Finding the right biaxial strain in the (001) plane for a target mean nearest-neighbour distance in CrP (Pnma)

Using LDA in CP2K 2026.2, I looked for the biaxial strain in the (001) plane at which the mean nearest-neighbour distance of CrP (Pnma) equals 2.269 Å to within 0.001 Å. The settings available to me were limited to -0.75, 0, +0.75 and +1.5 %.

At 0 %, the result is 2.263 Å. So far the value was too low. It is well established that stretching a crystal usually moves its atoms apart, so the next setting to try was +0.75 %, and it gave 2.269 Å. This is within the tolerance, so the search is over.